In this exercise we look among 14 crystals that contain copper for one with a Young's modulus of 93.58 GPa, within 3.00 GPa. The Young's modulus is calculated for one candidate at a time with EAM in LAMMPS 22 Jul 2025.

For every candidate the volume per atom is known from earlier calculations, and the table below summarises these values.

| candidate | structure | volume per atom (Å³) |
|---|---|---|
| CoNi4Cu | Cm | 11.171 |
| Zr3Al3NiCu2 | P-62m | 16.461 |
| CoCu3 | I4/mmm | 11.643 |
| NiCu7Ag2Pt2 | Pmm2 | 12.895 |
| CoCu3Pt3 | Imm2 | 12.938 |
| CoCuAg2 | P4/mmm | 14.580 |
| Ti3Cu7Mo3 | R3m | 14.088 |
| CoCuAg2 | Ama2 | 14.579 |
| CoCu2Ag | P2 | 13.310 |
| Fe2Co5Cu3 | P3m1 | 11.420 |
| Al2Ni2Cu3Ag3 | Pm | 14.513 |
| Co7Cu | P4/mmm | 11.242 |
| CuAg6Pt7 | Amm2 | 15.411 |
| Co3NiCu4 | Pm | 11.414 |

Since earlier results for crystals that contain copper show that those with a larger volume per atom mostly have a lower Young's modulus, we let the volume per atom guide our choice. We begin the search with CoCu3Pt3, obtaining a Young's modulus of 127.00 GPa. Since we are above the target, the next candidate should have a larger volume per atom. We choose CoCuAg2 (Ama2), whose volume per atom is 14.579 Å³, and get 92.55 GPa. With this result the search is over, because this crystal is the one being sought.